**Reaching a target electron affinity for CdSe (wurtzite) by varying the thickness of a film with (10-10) faces**

The aim here is to find the thickness of a film with (10-10) faces at which CdSe (wurtzite) has an electron affinity of 4.55 eV, to within 0.04 eV, using PBEsol in GPAW 26.7.0. The choice is restricted to the settings 3.7, 7.5, 11.2 and 14.9 Å, since runs are possible at these values only.

A first calculation at 14.9 Å yields 4.67 eV. With the first run already at an end of the range and its value too high, there was just one direction left to go. Moving that way to 7.5 Å gave 4.37 eV. The runs at 7.5 Å and 14.9 Å fall on either side of the target. A run at 11.2 Å, between the two, gives 4.54 eV. The result falls within the tolerance, which completes the search in three runs.